**Search over isotropic strain for a chosen pressure of Pd (fcc)**

Question: at which isotropic strain does the pressure of Pd (fcc) reach 17 GPa, within 1 GPa? I answer it with r2SCAN calculations in the unnamed code. My calculations are restricted to -3, -2.5, -2, -1.5, -1 and −0.5 %, so the answer has to come from those runs.

I start at −0.5 %, which gives 3 GPa.
The last result is too low, and compressing the lattice raises the pressure. I therefore chose −2 % as the next setting. Result: 13 GPa.
A straight line through the last two runs reaches the target at about −2.60 %. The nearest available setting is −2.5 %, which gives 17 GPa.
That is inside the tolerance, and I need no further runs.

For reference, here are all the runs, in the order I ran them.

| strain (%) | pressure (GPa) |
|---|---|
| −0.5 | 3 |
| −2 | 13 |
| −2.5 | 17 |